At which pressure does the volume per atom of ZrTiO4 (R-3m) reach 10.25 Å³, within 0.02 Å³? Calculations with SevenNet-0 in SevenNet answer this. Only the values 0, 3, 6 and 9 GPa can be sampled in the calculations.

The first run, at 0 GPa, gives 10.38 Å³. The value so far is too high. We know that pressure lowers the volume per atom. The next run therefore used 6 GPa. It gave 10.13 Å³.

A straight line through the last two runs reaches the target at about 3.1 GPa. The nearest available setting is 3 GPa, which gives 10.26 Å³. This value is close enough to the target. The search is complete after three runs.